# Screening sheets that contain cadmium for a target in-plane Young's modulus

This section searches 8 sheets that contain cadmium for an in-plane Young's modulus of 25.93 N/m, with a tolerance of 0.50 N/m. The in-plane Young's modulus is calculated for each candidate in turn, with PET-MAD-S 1.6 in UPET.

Earlier calculations give the mean nearest-neighbour distance of each candidate, as listed below.

```
candidate,mean nearest-neighbour distance (Å)
CdF2,2.25
ZnCdI4,2.89
CdI2,3.01
ZnCdF4,2.07
CdBr2,2.79
ZnCdBr4,2.66
CdCl2,2.65
ZnCdCl4,2.51
```

Among sheets that contain cadmium, a larger mean nearest-neighbour distance has mostly gone with a lower in-plane Young's modulus in earlier results, and the search uses this as a guide.

The calculation for ZnCdF4, the first candidate, gives 43.04 N/m. To bring the value down, a crystal with a larger mean nearest-neighbour distance is chosen: ZnCdI4, at 2.89 Å. It gives 25.52 N/m. Since the value is within the tolerance, this crystal is the answer, and no further crystals need to be checked.